## Determination of the biaxial strain in the (0001) plane at which Al2GaIn3Cu6O12 (P-31m) attains a target volume per atom

The question addressed was at which biaxial strain in the (0001) plane the volume per atom of Al2GaIn3Cu6O12 (P-31m) attains 12.46 Å³, within 0.04 Å³. It was answered by PET-OMat-S calculations performed with UPET. Only the settings -1, 0, +1 and +2 % can be used for the runs.

At 0 %, a value of 12.38 Å³ was obtained in the first run. A value that is too low has been obtained up to this point. Since stretching a crystal usually gives it more volume, the setting +2 % is selected next, and the result is 12.75 Å³. Since the target is bracketed by the runs at 0 % and +2 %, +1 % was chosen as an intermediate setting. It yielded 12.56 Å³. The search is ended without a suitable setting. For the neighbouring settings 0 % and +1 %, results on either side of 12.46 Å³ were obtained, and neither lies within the tolerance. The nearest result, 12.38 Å³, was given by 0 %. Linear interpolation between the two places the target at about +0.4 %.